Runs with PBEsol in the unnamed plane-wave code are used to find the share of Gd replaced by Y at which GdScO3 (Pnma) reaches a lattice parameter a of 5.7095 Å. A deviation of up to 0.0020 Å is accepted. Calculations are available only at 0, 25, 50, 75 and 100 %.

The search starts at 75 %. The result is 5.6919 Å. This value is too low. One run does not show which way to go. A second run is therefore made at 100 %. It gives 5.6834 Å. The straight line through the last two points gives 23 %. The nearest possible setting is 25 %. There the value is 5.7082 Å. The target of 5.7095 Å is met at 25 %, with 5.7082 Å. In total, three runs were needed.